At which pressure does the bulk modulus of CaMgC2O6 (R-3) reach 122.36 GPa, within 4.00 GPa? Calculations with PBEsol in VASP 6.6.1 answer this. Runs could be performed at 0, 4, 8 and 12 GPa and at no other settings.

To begin with, a run at 0 GPa gives 96.53 GPa. With the first run placed at the extreme end of the range and its result too low, the search could only move in one direction. 4 GPa was therefore tried next, giving 115.43 GPa. The direction was right, the distance not. At 8 GPa, further along, the value is 133.18 GPa. Between 4 GPa and 8 GPa, which are neighbours among the available settings, the target of 122.36 GPa is crossed, yet both results miss the tolerance. Of these, 4 GPa comes closest at 115.43 GPa. Linear interpolation places the target near 5.6 GPa.

All of the runs just described appear in the table below, arranged in the order they were performed.

```
pressure (GPa)	bulk modulus (GPa)
0	96.53
4	115.43
8	133.18
```